At which biaxial strain in the (100) plane does the density of Sr2HfRuO6 (P4/mmm) reach 6.927 g/cm³, within 0.009 g/cm³? SevenNet-0 calculations in SevenNet 0.13.0 are used to find out. Runs are available only at -2.4, -1.6, -0.8 and 0 %.

Run 1 at 0 %: 6.809 g/cm³. The last result is too low. Given that stretching a crystal usually lowers its density, the search continues with -1.6 %. The result there is 6.932 g/cm³. This is within the tolerance, and the search ends.